## Looking for the right ionisation energy among films with (0001) faces

Which of 9 films with (0001) faces has an ionisation energy of 5.86 eV, within 0.10 eV? To find out, we calculate the ionisation energy with PBEsol in SIESTA 5.4.2, one candidate at a time.

Earlier calculations already give the mean nearest-neighbour distance of each candidate, as listed below.

| candidate | crystal structure | film | mean nearest-neighbour distance (Å) |
|---|---|---|---|
| GeO2(0001) | P3_121 | 13.3 Å | 1.767 |
| CaMg2Bi2(0001) | P-3m1 | 15.2 Å | 2.965 |
| Si3N4(0001) | P6_3/m | 5.8 Å | 1.676 |
| Sb(0001) | R-3m | 3.7 Å | 2.959 |
| In2O3(0001) | R-3c | 4.9 Å | 2.052 |
| Li2AgP(0001) | P6_3/mmc | 3.8 Å | 2.526 |
| Lu2O3(0001) | P-3m1 | 16.9 Å | 2.219 |
| LaCl3(0001) | P6_3/m | 8.8 Å | 2.796 |
| La2O3(0001) | P-3m1 | 12.1 Å | 2.419 |

Past results for films with (0001) faces point the way, since a larger mean nearest-neighbour distance in these crystals has mostly come with a lower ionisation energy.

Our first calculation, for Li2AgP(0001), gives 1.68 eV. That is too low, so the next pick has a smaller mean nearest-neighbour distance: GeO2(0001), at 1.767 Å. It gives 8.18 eV. The linear estimate from the last two results is a mean nearest-neighbour distance of about 2.038 Å. That makes In2O3(0001), with 2.052 Å, the nearest remaining match, and it gives 5.79 eV. That settles it: this crystal is the one we were after.